This section records a search for the strain along [010] under uniaxial stress that brings the band gap of AlGa3O6 (Cm) to 4.850 eV, with a tolerance of 0.008 eV. All runs use GLLB-SC in GPAW 26.7.0. Before these calculations, the crystal structures were relaxed with PBE. Calculations are available only at the following settings: -3.6, -2.4, -1.2 and 0 %.

The first setting tried is -1.2 %, and the value there is 4.908 eV. This is too high, and one run does not show which way to move, so a second run is made at -3.6 %. It gives 5.006 eV. A linear estimate from the last two runs puts the target at about +0.2 %. The closest setting available is 0 %, and it gives 4.855 eV. This value is acceptable, being within the tolerance, and the search concludes with three runs in all.